Using VASP with PBE, the search determines the biaxial strain in the (100) plane at which the mean nearest-neighbour distance of Al2Ga6P7N (Pm) equals 2.2632 Å, within a tolerance of 0.0010 Å. The available settings are -1.6, -0.8, 0, +0.8 and +1.6 %, and runs at any other setting are not possible.

The initial run is made at 0 % and returns 2.2792 Å. The latest result is too high. The next setting is taken from the side indicated by the fact that stretching a crystal usually moves its atoms apart, so the search proceeds to −1.6 %, where the value is 2.2631 Å. This result lies within the tolerance around the target of 2.2632 Å, so the search stops here after two runs. If the results are interpolated, exactly 2.2632 Å corresponds to a setting of about −1.590 %.